**Selecting among crystals of three elements by their maximum zone-centre phonon frequency without LO shift**

Using PET-OMat-S in UPET, we went through 10 crystals of three elements one candidate at a time, looking for one with a maximum zone-centre phonon frequency without LO shift of 319 cm⁻¹, within 20 cm⁻¹.

Below, the candidates are listed together with their known mean atomic mass.

| candidate | structure | mean atomic mass (u) |
|---|---|---|
| Mn3Ni8Pt | P4/mmm | 69.1 |
| CuAuTe2 | R-3m | 128.9 |
| Si3Ge3N8 | R3 | 29.6 |
| Si3Ge4Sn3 | R3m | 73.1 |
| TiNiSi4 | F222 | 36.5 |
| Na6AsN | P-6m2 | 28.4 |
| Al2NiRh | Heusler | 53.9 |
| HfZnN2 | I4_1/amd | 68.0 |
| Hf3NbFe8 | P3m1 | 89.6 |
| MnFeB8 | P2/m | 19.7 |

Among crystals of three elements, a higher mean atomic mass has mostly gone together with a lower maximum zone-centre phonon frequency without LO shift in earlier results. This trend guides which candidate we try next.

The search starts with CuAuTe2, which gives 126 cm⁻¹. This is too low, so we turn to a crystal with a lower mean atomic mass: Hf3NbFe8, whose mean atomic mass is 89.6 u. It gives 326 cm⁻¹. This is within the tolerance of the target value, so this crystal is the one we were looking for, found after two runs.